## Oxygen-doped crystals screened for a given change in volume per atom

This search went through 12 oxygen-doped crystals to find one with a change in volume per atom of -2.30 %, within 0.10 %, with the change in volume per atom obtained for each candidate in turn from r2SCAN calculations in VASP. We started from the distance to the site's neighbours of the candidates, which earlier calculations had already provided, as given below.

| candidate | crystal structure | defect | mean distance to neighbours (Å) |
|---|---|---|---|
| ZrBN2Cl | I-4m2 | O-doped, cell of 25 atoms | 1.30 |
| W4MoN5 | P-6m2 | O-doped, cell of 40 atoms | 2.31 |
| AlN | zinc blende | O-doped, cell of 54 atoms | 1.96 |
| RbBr | rock salt | O-doped, cell of 32 atoms | 3.20 |
| ZnSnN2 | R3m | O-doped, cell of 28 atoms | 2.19 |
| Hf2SnC | P6_3/mmc | O-doped, cell of 32 atoms | 2.32 |
| Sc3InN4 | Pmmm | O-doped, cell of 32 atoms | 2.35 |
| B6PN5 | R3 | O-doped, cell of 48 atoms | 1.70 |
| ZrB2 | P6/mmm | O-doped, cell of 24 atoms | 2.04 |
| Si | diamond | O-doped, cell of 54 atoms | 2.22 |
| Zr3HfCN3 | R3m | O-doped, cell of 32 atoms | 2.38 |
| MgZrInC | P-6m2 | O-doped, cell of 32 atoms | 2.34 |

We used a trend seen in earlier results for oxygen-doped crystals: a larger distance to the site's neighbours mostly went with a smaller change in volume per atom.

We started with O-doped ZnSnN2, which gave 1.09 %. Since the value was too high, the next candidate had a larger distance to the site's neighbours. This was O-doped RbBr, with a distance to the site's neighbours of 3.20 Å, and it gave -2.31 %. This crystal met the requirement, and no further candidates were checked.